**Search over strain along [001] under uniaxial stress for a target minimum direct gap of PbSe (rock salt)**

For PbSe (rock salt), the question is which strain along [001] under uniaxial stress gives a minimum direct gap of 0.57 eV within 0.01 eV. Each run is a G0W0@PBE calculation in VASP. The geometries were relaxed with PBEsol prior to these calculations. The answer is limited to the computed settings, which are -3, -2, -1 and 0 %.

The search begins at -2 % with a result of 0.52 eV. Below target, direction unknown: a run at -1 % gives 0.57 eV. This is within the tolerance of the target, and the search ends after two runs.